The task is to pick, from 14 crystals of space group P-43m, a crystal whose longitudinal speed of sound is 3.5 km/s, within 0.2 km/s. The longitudinal speed of sound is computed with PBE in VASP 6.6.1, one candidate after another.

The mean nearest-neighbour distance values below come from earlier calculations, one for each candidate.

```
candidate,mean nearest-neighbour distance (Å)
Zn3CdO4,2.040
Ga4Sb3P,2.542
NaLi4Ag3S4,2.607
Ge3Sn5,2.727
Na3LiI4,2.923
Si7C,2.138
In4PN3,2.263
Al3InP4,2.414
ZnHg3Se4,2.584
Li4Zn3CdP4,2.504
Si3GeC4,1.912
Ga3BP4,2.175
LiZnN,2.158
Na3LiCl4,2.528
```

To choose the next candidate, it helps that for crystals of space group P-43m a larger mean nearest-neighbour distance has mostly gone with a lower longitudinal speed of sound in earlier results.

Starting with Al3InP4, the calculated longitudinal speed of sound is 6.7 km/s. Too high, so the next choice is Ge3Sn5, whose mean nearest-neighbour distance is larger at 2.727 Å. The result is 3.8 km/s. This is too high. Going to a larger mean nearest-neighbour distance leads to Na3LiI4, at 2.923 Å, which gives 2.3 km/s. After three runs, the search ends without a match. Going by the results so far and the rule that guided the search, the crystal we want should have a mean nearest-neighbour distance between 2.727 Å and 2.923 Å, but none of the candidates left untried falls in that range. The closest result was that of Ge3Sn5, at 3.8 km/s.